# Which pressure gives AlNi (CsCl type) the wanted mean nearest-neighbour distance

We look for the pressure that brings the mean nearest-neighbour distance of AlNi (CsCl type) to 2.424 Å (tolerance 0.001 Å), calculating with EAM in LAMMPS. Runs are only possible at the settings 0, 1.5, 3 and 6 GPa.

At 0 GPa, the calculation gives 2.453 Å.

So far the result is too high. It is known that pressure usually brings the atoms closer together, so 1.5 GPa is the next setting to try. It gives 2.445 Å.

A straight line through the two latest runs hits the target near 5.4 GPa, so the next run is at 6 GPa. It gives 2.424 Å.

That meets the target of 2.424 Å: at 6 GPa, the result is 2.424 Å, after three runs.